Picking one of the films with (11-20) faces by its ionisation energy

This search covers 12 films with (11-20) faces. The target is an ionisation energy of 11.4 eV, within 0.1 eV. We run HSE06@PBE in GPAW for one candidate at a time. The crystal structures were relaxed beforehand with another method, PBEsol.

The table below shows the band gap for each candidate. These values come from earlier calculations.

```
candidate,crystal structure,film,band gap (eV)
Mg5Zn5Se6O4(11-20),–,"10 Å, O at the surface",2.77
Si3Ge(11-20),P3m1,"7.7 Å, H-capped",2.29
NaBiSeS(11-20),R3m,8.2 Å,2.30
Cd2PI(11-20),P3m1,10.9 Å,1.75
InF3(11-20),R-3c,13.5 Å,5.15
MgO2(11-20),R-3m,6.3 Å,4.42
Pb2SeS(11-20),P3m1,5.0 Å,2.34
Tl3AsSe3(11-20),R3m,9.8 Å,1.60
Mg2SeS(11-20),R-3m,3.8 Å,2.83
NaYSO(11-20),P3m1,6.4 Å,3.72
ZnCdSeS(11-20),R3m,6.0 Å,2.78
InAlSb2(11-20),R3m,11.2 Å,1.04
```

Among films with (11-20) faces, the ionisation energy is mostly higher where the band gap is larger. This is known from earlier results. We choose candidates with it in mind. The first candidate is Si3Ge(11-20). The calculation gives 5.2 eV. This falls short. We try MgO2(11-20), with a larger band gap of 4.42 eV. It gives 6.2 eV. The result is too low. Next comes a crystal with a larger band gap. We take InF3(11-20) (5.15 eV) and get 11.5 eV. The search ends here, after three runs. This is the crystal we looked for.